This part of the data set looks for a crystal among 12 crystals that contain lanthanum whose electronic permittivity is 4.2, to within 0.1. Candidates are calculated one after the other with PBEsol in VASP.

The following table lists the candidates together with their band gap, which earlier calculations had already provided.

| candidate | band gap (eV) |
|---|---|
| LaYGa2O6 (R32) | 3.844 |
| LaLuTaNbO8 (P2) | 3.504 |
| LaLuMgO4 (I4mm) | 2.810 |
| LaAlPbO4 (I4mm) | 2.329 |
| BaLaPbPO6 (F-43m) | 2.794 |
| LaCd2SbO6 (R-3) | 1.859 |
| LaH3O3 (P6_3) | 3.958 |
| LaLuO3 (P6_3/mmc) | 3.111 |
| La2Si2O7 (C2/m) | 4.583 |
| La2YCu3O6 (C2/m) | 2.471 |
| LaBrCl2 (Pm) | 3.656 |
| CsLaS2 (R-3m) | 2.341 |

For crystals that contain lanthanum, earlier results show that the band gap and the electronic permittivity mostly move in opposite directions, with a larger band gap usually meaning a lower electronic permittivity. This pattern guided which candidates were tried.

The search starts with La2YCu3O6, whose electronic permittivity comes out at 5.0. Since the value lies above the target, the search moves to a larger band gap and takes LaLuO3 (3.111 eV), which yields 4.3. This crystal is therefore the one the search was looking for, found after two runs.